The minimum optical phonon frequency of crystals of space group R3m: a search for a given value

Which of 11 crystals of space group R3m has a minimum optical phonon frequency of 99.08 cm⁻¹, within 3.00 cm⁻¹, is examined here with PET-OMAD-S in UPET 0.3.1, the minimum optical phonon frequency being calculated for one candidate at a time.

Each candidate's mean atomic mass, already known, is given in the table below.

```json
[
  {"candidate": "In5As3P2", "mean atomic mass (u)": 86},
  {"candidate": "Mg5SeS4", "mean atomic mass (u)": 33},
  {"candidate": "AlInAs2", "mean atomic mass (u)": 73},
  {"candidate": "GaIn4As5", "mean atomic mass (u)": 90},
  {"candidate": "Li2Cu", "mean atomic mass (u)": 26},
  {"candidate": "Ga5In2As7", "mean atomic mass (u)": 79},
  {"candidate": "Ga2In3As3P2", "mean atomic mass (u)": 77},
  {"candidate": "YSc2Al2N5", "mean atomic mass (u)": 30},
  {"candidate": "AlB3As2P2", "mean atomic mass (u)": 34},
  {"candidate": "Al3Ga2AsN4", "mean atomic mass (u)": 35},
  {"candidate": "VWAsC", "mean atomic mass (u)": 80}
]
```

For crystals of space group R3m, it is known from earlier results that the minimum optical phonon frequency is mostly lower where the mean atomic mass is higher. This relation served as a guide in the search.

1. For In5As3P2, the first crystal calculated, the minimum optical phonon frequency comes out as 32.01 cm⁻¹.
2. To raise the result, a crystal with a lower mean atomic mass is selected: Al3Ga2AsN4 (35 u). Its calculation yields 66.64 cm⁻¹.
3. The value is too low, and Li2Cu, having a lower mean atomic mass of 26 u, is therefore examined. It gives 113.69 cm⁻¹.
4. From a straight line through the last two points, the target is expected near a mean atomic mass of 29 u. Among those remaining, YSc2Al2N5 (30 u) is nearest, and its calculation gives 100.33 cm⁻¹.

The target of 99.08 cm⁻¹ is reached within the tolerance, and the search was completed after four runs with this crystal.